This section determines, by calculation with rev-vdW-DF2 in VASP 6.6.1, the pressure that gives Si6GeC5 (P3m1) a lattice parameter a of 3.043 Å to within 0.001 Å. At settings other than 0, 1.5, 3 and 4.5 GPa, no runs could be done.

Starting at 0 GPa, one obtains 3.062 Å. It is known that pressure usually shortens the lattice parameters. With the current value too high, the search therefore moves to 1.5 GPa, where the result is 3.052 Å.

Drawing a straight line through the two most recent results gives an estimate of about 2.9 GPa. At the nearest available setting, 3 GPa, the value is 3.043 Å. With this value the tolerance is met, and the search is complete.

Each of the runs discussed above appears in the table below, in order of execution.

\begin{tabular}{lr}
\hline
pressure (GPa) & a (Å) \\
\hline
0 & 3.062 \\
1.5 & 3.052 \\
3 & 3.043 \\
\hline
\end{tabular}